### Tuning the mean nearest-neighbour distance of GaAlN2 (P3m1) through the strain along [0001] under uniaxial stress

We ask at which strain along [0001] under uniaxial stress the mean nearest-neighbour distance of GaAlN2 (P3m1) reaches 1.912 Å within 0.001 Å, and answer this with PET-OMat-S calculations in UPET. We compute this quantity only at -2.25, -1.5, -0.75 and 0 %.

At 0 %, the calculation yields 1.920 Å.

So far the value is too high. The known trend that stretching a crystal usually moves its atoms apart points toward -1.5 %, and the run there produces 1.912 Å. With 1.912 Å at -1.5 %, the result matches the target of 1.912 Å, and the search takes two runs.